**Choosing among crystals that contain nitrogen to match a set band gap**

The aim is to find a crystal among 8 crystals that contain nitrogen whose band gap is 3.9 eV, accurate to 0.1 eV. Candidates are run one at a time with LDA in Quantum ESPRESSO. For the structures, we used geometries relaxed with PBEsol.

Below, each candidate is listed with its known mean atomic mass.

\begin{tabular}{lrr}
\hline
candidate & structure & mean atomic mass (u) \\
\hline
YAlIn2N4 & P3m1 & 50.19 \\
Al3P2N & Imm2 & 26.15 \\
Si3N4 & I-43d & 20.04 \\
ZrN & NiAs type & 52.62 \\
TaWCN & Cm & 97.70 \\
Ta2N3 & Pnma & 80.78 \\
AlGa2As2N & P3m1 & 55.05 \\
AlIn3N4 & Pmm2 & 53.43 \\
\hline
\end{tabular}

For crystals that contain nitrogen, previous results suggest that the band gap is usually smaller when the mean atomic mass is higher. This steers the search. The first candidate is YAlIn2N4, and its band gap comes out as 0.8 eV. This is below the target, so we move to a crystal with a lower mean atomic mass, namely Si3N4 (20.04 u), which gives 3.9 eV. This crystal is the one sought, which ends the search after two runs.